This entry records a search for the pressure that brings the mean nearest-neighbour distance of Ge7TeSe6 (C2/m) to 2.752 Å, with a tolerance of 0.002 Å. Each run uses r2SCAN in GPAW 26.7.0. Runs can be carried out at 0, 1.5, 3 and 4.5 GPa, and nowhere in between.

A first run at 0 GPa yields 2.769 Å. At this stage the result is too high. It is known that pressure usually brings the atoms closer together, so the search moved to 3 GPa, which gave 2.753 Å. This meets the target within the tolerance, so the search is complete after two runs.